**Which biaxial strain in the (001) plane gives Al2Pt (I4/mmm) the minimum optical phonon frequency we want**

What biaxial strain in the (001) plane puts the minimum optical phonon frequency of Al2Pt (I4/mmm) at 165.6 cm⁻¹? Within 1.0 cm⁻¹ is good enough. We try settings one by one with PET-OMat-S in UPET 0.3.1. Runs are possible at -3, -2, -1 and 0 %. That's the full list.

We start at 0 %. That gives 147.0 cm⁻¹. The first run used the extreme setting. Its value came out too low. That leaves one direction. We try −1 % and get 157.0 cm⁻¹. Draw a straight line through the last two runs. It hits the target at about −1.9 %. The nearest setting we can use is −2 %. There we get 166.1 cm⁻¹. That is within the tolerance. We stop here.